Using PET-OMat-S in UPET 0.3.1, we search for the biaxial strain in the (110) plane that gives GdN (rock salt) an in-plane stress of −3.293 GPa, within 0.300 GPa. At settings other than -1, -0.5, +0.5 and +1 %, no runs could be done.

We start at −0.5 %, which gives −1.602 GPa.

Up to this point the value was too high. It is known that more stretching needs more tensile stress, so the search moved to −1 % and obtained −3.237 GPa. The difference from the target is within the tolerance, and the search was complete after two runs.